**Looking for a target formation energy among crystals that contain hafnium**

This search goes through 12 crystals that contain hafnium to find one with a formation energy of -0.9430 eV/atom, within 0.0600 eV/atom. The formation energy is calculated for one candidate at a time, using PET-OMAD-S in UPET. For each candidate, the volume per atom is already known from earlier calculations:

| candidate | structure | volume per atom (Å³) |
|---|---|---|
| Zr2HfCN2 | C2 | 11.952 |
| ZrHfSi4 | F222 | 16.014 |
| HfTi5C3N3 | Cm | 9.989 |
| HfAlTlAs2 | P-4m2 | 25.881 |
| Hf2TaNbSi4 | Pmmm | 16.313 |
| HfSe2 | P4_2/nmc | 23.093 |
| HfNbN2 | Cm | 10.958 |
| HfAlAu | half-Heusler | 20.076 |
| ZrHfTiN3 | P-3m1 | 10.840 |
| Hf2Ta2CN3 | P-6m2 | 11.221 |
| Hf2NbC3 | I4/mmm | 11.785 |
| Hf2Ti5N7 | Immm | 9.939 |

The choice is guided by a trend seen in earlier results for crystals that contain hafnium: the ones with a larger volume per atom mostly have a higher formation energy.

1. The first candidate, HfAlTlAs2, gives -0.1490 eV/atom.
2. The result is above the target, so we move to a smaller volume per atom and try HfAlAu, at 20.076 Å³. It gives -0.5352 eV/atom.
3. Too high, so the next candidate should have a smaller volume per atom. We take Hf2TaNbSi4 (16.313 Å³) and get -0.4292 eV/atom.
4. Hf2TaNbSi4 does not follow the rule of thumb: its result moved away from the target. So the volume per atom is not everything, and we continue. To bring the value down, we choose a crystal with a smaller volume per atom, namely Hf2NbC3 (11.785 Å³). The result is -0.9099 eV/atom.

The result falls inside the tolerance, so this crystal is the one we were after.